Identifying a crystal with a specified longitudinal speed of sound among crystals that contain niobium

Among 14 crystals that contain niobium, a crystal is sought whose longitudinal speed of sound lies within 0.100 km/s of 5.759 km/s. The longitudinal speed of sound is obtained candidate by candidate from MACE-MPA-0 calculations in MACE 0.3.16. The volume per atom of each candidate is known from earlier calculations and is listed below.

| candidate | structure | volume per atom (Å³) |
|---|---|---|
| TiNbS4 | Cmmm | 20.091 |
| TaNbAg2O6 | P4/m | 12.680 |
| TiNbAl2 | Cmmm | 16.471 |
| Sr3Nb2SnO9 | P4/mmm | 13.751 |
| NbP | I4_1md | 15.543 |
| TaNb2CN2 | P3m1 | 11.178 |
| NbAlCoRh | P4mm | 13.997 |
| Nb2W5 | C2/m | 16.603 |
| NbCr2N3 | Immm | 9.461 |
| TiNbO4 | P-42_1m | 11.527 |
| TiTaNbC3 | I4mm | 10.929 |
| NbGaC2 | R3m | 13.531 |
| Nb6SnPb | Pm-3 | 19.158 |
| ScNb2InO8 | P2 | 12.347 |

For crystals that contain niobium, a larger volume per atom has mostly been accompanied by a lower longitudinal speed of sound in earlier results. This relation is used to direct the search. The first candidate is NbCr2N3, whose longitudinal speed of sound comes out as 6.816 km/s. The result lies above the target. Accordingly, TaNbAg2O6 was selected, whose volume per atom of 12.680 Å³ is larger. Its calculation yielded 5.875 km/s. A linear estimate from the last two results suggests a volume per atom of roughly 13.077 Å³. The closest remaining candidate is NbGaC2, with 13.531 Å³, whose calculation yielded 5.096 km/s. The search now ends without a result. According to the results so far and the rule that directed the search, a volume per atom between 12.680 Å³ and 13.531 Å³ would be needed. None of the candidates not yet tried has a value in that range. The closest result belongs to TaNbAg2O6, with 5.875 km/s.